Finding the pressure that gives SiPbTeC (R3m) a chosen density

We want the density of SiPbTeC (R3m) at 6.269 g/cm³, within 0.030 g/cm³. Calculations with r2SCAN+rVV10 in the unnamed code tell us which pressure achieves this. We restrict the search to 0, 1, 2 and 3 GPa, since these are the only settings at which a run is possible.

A first calculation at 0 GPa gives 5.851 g/cm³. The last value is too low, and pressure raises the density. So we step to 2 GPa, where the calculation returns 6.269 g/cm³. That value lies close enough to the target, 6.269 g/cm³, and we stop after two runs.